**Finding a crystal with a set density of states near the Fermi level among crystals that contain niobium**

Which of 9 crystals that contain niobium reaches a density of states near the Fermi level of 0.56 states/eV per atom? A deviation of up to 0.02 states/eV per atom is accepted. The candidates are calculated one after the other, using PBEsol+SOC in VASP. Before these calculations, all structures were relaxed with PBEsol.

The candidates and their known mean atomic masses are as follows.

```
candidate         structure  mean atomic mass (u)
NbO2               P4_2/mnm                 41.63
NbRh3            Cu3Au type                100.41
ZrNbSi2                R-3m                 60.08
Nb2MoCN2              P-6m2                 53.63
BaNbO3     cubic perovskite                 55.65
NbW2              CdI2 type                153.53
NbRe2             CdI2 type                155.11
Nb2Co7                 C2/m                 66.48
TaNbN2                P-6m2                 75.47
```

Among crystals that contain niobium, a higher mean atomic mass mostly goes with a higher density of states near the Fermi level. Earlier results show this. The search uses it as a guide. The first candidate is NbO2. Its density of states near the Fermi level comes out as 0.50 states/eV per atom. Too low. The next pick is Nb2MoCN2, whose mean atomic mass is higher, at 53.63 u. It gives 0.31 states/eV per atom. The step to Nb2MoCN2 went the wrong way. The mean atomic mass is therefore not the only factor. Since the value is too low, TaNbN2 follows. Its mean atomic mass of 75.47 u is higher. The calculation gives 0.19 states/eV per atom. The result for TaNbN2 moved away from the target. This goes against the rule of thumb. The mean atomic mass is not all that counts. Since the value is too low, NbRh3 follows. Its mean atomic mass of 100.41 u is higher. The calculation gives 0.56 states/eV per atom. The condition is fulfilled by this crystal. No further candidates are examined.